For HfSi2 (Cmcm), the pressure was sought at which the shortest interatomic distance equalled 2.403 Å to within 0.003 Å. The runs used PBEsol in the unnamed code. Calculations could be carried out only at 0, 3, 7, 15 and 30 GPa.

A first calculation was made at 0 GPa. The result was 2.412 Å. Because pressure usually brings the atoms closer together, a result that was too high indicated which side to search next. The workflow ran 7 GPa and obtained 2.394 Å. A linear estimate from the last two runs put the target at about 3.5 GPa, so the next run was made at the nearest available setting, 3 GPa. It gave 2.403 Å. With the result within the tolerance around the target of 2.403 Å, the search was complete after three runs.